### Adjustment of biaxial strain in the (001) plane toward a set volume per atom for MgNi3C (Pm-3m)

This search sought the biaxial strain in the (001) plane giving MgNi3C (Pm-3m) a volume per atom of 10.712 Å³, within 0.020 Å³. All runs used PBEsol with CP2K 2026.2. Runs were possible only at -3, -2, -1 and 0 %.

Run 1 was made at -3 % and gave 10.431 Å³. The last value came out too low. As stretching a crystal usually gives it more volume, the appropriate side was clear, and -1 % produced 10.718 Å³. The result fell inside the tolerance, so no further runs were made. The search took two runs. Interpolated between runs, the setting for exactly 10.712 Å³ was about -1.04 %.